## Matching a required surface energy within films with (0001) faces

I want to find which of the 12 films with (0001) faces reaches a surface energy of 0.576 J/m², within 0.070 J/m². To answer this I calculate one candidate at a time with PBEsol in VASP 6.6.1.

For each candidate, the mean nearest-neighbour distance is known from earlier calculations:

```json
[
  {"candidate": "Co2Ni(0001)", "crystal structure": "CdI2 type", "film": "6.0 Å", "mean nearest-neighbour distance (Å)": 2.43},
  {"candidate": "La(0001)", "crystal structure": "P6_3/mmc", "film": "8.8 Å", "mean nearest-neighbour distance (Å)": 3.52},
  {"candidate": "NbGe2(0001)", "crystal structure": "P6_222", "film": "11.3 Å", "mean nearest-neighbour distance (Å)": 2.62},
  {"candidate": "AlCoO3(0001)", "crystal structure": "R-3", "film": "8.6 Å", "mean nearest-neighbour distance (Å)": 1.83},
  {"candidate": "TaSiGe(0001)", "crystal structure": "P3_212", "film": "6.6 Å", "mean nearest-neighbour distance (Å)": 2.62},
  {"candidate": "YAl3(0001)", "crystal structure": "P6_3/mmc", "film": "6.8 Å", "mean nearest-neighbour distance (Å)": 2.82},
  {"candidate": "Pr(0001)", "crystal structure": "hcp", "film": "5.6 Å", "mean nearest-neighbour distance (Å)": 3.11},
  {"candidate": "Mg3Au(0001)", "crystal structure": "P6_3/mmc", "film": "12.7 Å", "mean nearest-neighbour distance (Å)": 2.74},
  {"candidate": "Ce2O3(0001)", "crystal structure": "P-3m1", "film": "17.8 Å", "mean nearest-neighbour distance (Å)": 2.36},
  {"candidate": "BaSn3(0001)", "crystal structure": "P6_3/mmc", "film": "10.8 Å", "mean nearest-neighbour distance (Å)": 3.14},
  {"candidate": "Cu(0001)", "crystal structure": "P6_3/mmc", "film": "4.1 Å", "mean nearest-neighbour distance (Å)": 2.51},
  {"candidate": "GeO2(0001)", "crystal structure": "P3_121", "film": "5.7 Å", "mean nearest-neighbour distance (Å)": 1.70}
]
```

Earlier results for films with (0001) faces show that those with a larger mean nearest-neighbour distance mostly have a lower surface energy. This relation guides the choice among the candidates.

The first calculation, for GeO2(0001), gives a surface energy of 1.728 J/m².

Since the result is above the target, I picked a crystal with a larger mean nearest-neighbour distance: Cu(0001), at 2.51 Å. It gives 1.583 J/m².

The value lies above the target, which points to a larger mean nearest-neighbour distance. The next candidate is BaSn3(0001), with 3.14 Å, and it yields 0.415 J/m².

Linear estimate from the last two results: a mean nearest-neighbour distance of about 3.05 Å. Nearest remaining candidate: Pr(0001), with 3.11 Å. Result: 0.993 J/m².

Search status: ended without a candidate. The guiding rule, applied to the results so far, places the wanted mean nearest-neighbour distance between 3.11 Å and 3.14 Å. None of the candidates I have not yet tried lies in that window. For reference, the closest value I obtained was 0.415 J/m², for BaSn3(0001).